Calculations with PBEsol in GPAW serve to locate the biaxial strain in the (001) plane at which SiGeN2O (Cm) reaches a mean nearest-neighbour distance of 1.7042 Å, within 0.0004 Å. Runs are possible at -3.6, -2.4, -1.2 and 0 % only, so the answer has to be one of these settings.

Starting at 0 %, the calculation gives 1.7130 Å. With the value too high, the choice of the next setting follows from the fact that stretching a crystal usually moves its atoms apart. It is −1.2 %, with a result of 1.7099 Å.

From a linear estimate through the last two runs, the target lies near −3.4 %, so the next run is at −3.6 %, the closest setting available. It gives 1.7042 Å. The run at −3.6 % gives 1.7042 Å, which meets the target of 1.7042 Å, after three runs in all.